# Searching crystals that contain beryllium for a target Debye temperature

Which of 8 crystals that contain beryllium has a Debye temperature of 240.38 K, within 9.00 K? I calculate the Debye temperature with PET-OMAD-S in UPET 0.3.1, one candidate at a time. Each candidate's mean atomic mass is known beforehand and appears below.

| candidate | mean atomic mass (u) |
|---|---|
| Be2GeSnP4 (I-4) | 41.7 |
| BeAg2SiS4 (C2) | 47.6 |
| BeCdSeS (P3m1) | 58.1 |
| BeHgS2 (R3m) | 68.4 |
| MgBeTe4 (P2_1/c) | 90.6 |
| BeO (P4_2/mnm) | 12.5 |
| BeSnSb2 (I-42d) | 92.8 |
| BeTe (zinc blende) | 68.3 |

My choice was guided by earlier results for crystals that contain beryllium. In these, a higher mean atomic mass mostly comes with a lower Debye temperature.

BeO comes first, and its Debye temperature is 1082.54 K. Since the value is above the target, I choose MgBeTe4, whose mean atomic mass is higher at 90.6 u. Its result is 255.01 K. A linear estimate gives a mean atomic mass of about 92.0 u. The nearest remaining candidate is BeSnSb2 with 92.8 u, and its result is 234.71 K. It matches the target of 240.38 K, so the search ends with this crystal.